# What share of Na replaced by Li gives NaBr (rock salt) the Young's modulus we want?

The aim is to find the share of Na replaced by Li that gives NaBr (rock salt) a Young's modulus of 30.86 GPa, within 0.80 GPa. This is worked out with a series of calculations using PBEsol in Quantum ESPRESSO. The choice is limited to the settings that can actually be calculated, namely 0, 25, 75 and 100 %.

The search opens at 75 %, with a result of 40.95 GPa.
The value is above the target, and it is not yet clear which way the setting should change. At 25 % the result is 33.15 GPa.
The last two runs, joined by a straight line, reach the target at roughly 10 %. So the next run is at 0 %, the nearest setting available, giving 30.61 GPa.
This meets the target of 30.86 GPa within the tolerance, so no further runs are needed. In all, the search took three runs.

Here is the full list of runs, set out in the order in which they were made.

| share replaced (%) | Young's modulus (GPa) |
|---|---|
| 75 | 40.95 |
| 25 | 33.15 |
| 0 | 30.61 |